The target was a Debye temperature of 745 K, within 20 K, and the candidates were 10 crystals of space group P3m1. I calculated them one at a time with r2SCAN+D3(BJ) in the unnamed code.

The table below lists the volume per atom of each candidate, taken from earlier calculations.

```
candidate     volume per atom (Å³)
AlInAsP                      23.90
YScInN3                      12.72
ScInN2                       14.78
Mg4Hg2Te3Se3                 30.15
YScGaN3                      11.63
MgGeN2                       11.79
YScAlN3                      11.27
ScGaN2                       12.75
AlInSbAs                     28.46
PdTeSe                       21.86
```

I relied on a trend seen in earlier results for crystals of space group P3m1: a larger volume per atom mostly came with a lower Debye temperature.

The first candidate was AlInSbAs, and its Debye temperature came out as 268 K. Too low, so I moved to a smaller volume per atom and tried YScAlN3, whose volume per atom is 11.27 Å³. The result was 744 K. With this crystal inside the tolerance, the search was complete after two runs.